Which of 13 crystals of two elements reaches an elastic constant C12 of 34.3 GPa, within 2.0 GPa? To answer this, the elastic constant C12 is computed with PBE+D3(BJ) in VASP for one candidate at a time. Each candidate's volume per atom has been calculated before, and the table below summarizes these results.

| candidate | structure | volume per atom (Å³) |
|---|---|---|
| SrO | rock salt | 17.17 |
| InN | zinc blende | 15.78 |
| ScI3 | P-31m | 36.95 |
| MoS2 | P6_3/mmc | 17.27 |
| Y2Se3 | R-3m | 27.50 |
| PtS2 | P6_3mc | 18.52 |
| MgTe | rock salt | 25.33 |
| Ga2S3 | P-3m1 | 18.92 |
| LaH2 | fluorite | 14.60 |
| SbTe | P-3m1 | 31.07 |
| La3Sn | Cu3Au type | 30.55 |
| AlP | zinc blende | 20.24 |
| CuI2 | P4/mmm | 37.39 |

Earlier results for crystals of two elements indicate that a larger volume per atom mostly goes with a lower elastic constant C12, and the workflow uses this to choose among the candidates.

1. Beginning with ScI3, the workflow obtains an elastic constant C12 of 9.0 GPa.
2. Since the result lies below the target, a crystal with a smaller volume per atom is taken next: La3Sn, at 30.55 Å³, which gives 34.7 GPa.

Since the result lies within the tolerance around the target of 34.3 GPa, this crystal is the one sought, and the search is complete.